Reaching a wanted lattice parameter a in HfTi3Si2Ge2 (Pm): a scan of the pressure

Using PBEsol in VASP 6.6.1, we search for the pressure that gives HfTi3Si2Ge2 (Pm) a lattice parameter a of 5.037 Å, within 0.003 Å. At settings other than 0, 1.5, 3, 4.5 and 6 GPa, no runs could be done.

At 0 GPa, the first calculation gives 5.094 Å. Up to this point the value was too high. It is known that pressure usually shortens the lattice parameters, so the search moved to 1.5 GPa and obtained 5.079 Å. A straight line through the last two runs reaches the target at about 5.7 GPa. The nearest available setting is 6 GPa, which gives 5.036 Å. The difference from the target is within the tolerance, and the search was complete after three runs.